At which share of Br replaced by Cl does the volume per atom of Cd3Br4F2 (I4/mmm) come to 26.3 Å³, to within 0.1 Å³? This question is addressed through PBEsol+D3(BJ) calculations carried out in SIESTA 5.4.2. Only the settings 0, 50, 75 and 100 % are open to calculation in the present work.

The initial run was made at 75 % and produced 26.6 Å³. The value exceeds the target, but from one run it cannot be told which way to go. A second calculation at 50 % was carried out for this reason and yielded 27.5 Å³. The last step went in the wrong direction, so the next run was made on the other side, at 100 %. It gave 26.3 Å³. This value agrees with the target of 26.3 Å³ within the tolerance, and the search ends here.

The table below gives the complete record of runs, arranged in the order in which they were made.

| share replaced (%) | volume per atom (Å³) |
|---|---|
| 75 | 26.6 |
| 50 | 27.5 |
| 100 | 26.3 |